We want to find the pressure at which VC (rock salt) has a lattice parameter a of 4.072 Å, allowing a tolerance of 0.004 Å. The calculations use LDA in GPAW. The available settings for this search are 0, 5, 10, 15 and 20 GPa, so the answer has to be taken from these alone.

The initial setting is 10 GPa, and it gives 4.053 Å. Because pressure usually shortens the lattice parameters, a result that is too low tells us which side of the range to try next. We therefore choose 5 GPa and obtain 4.071 Å. Since this matches the target of 4.072 Å within the tolerance, no further runs are needed.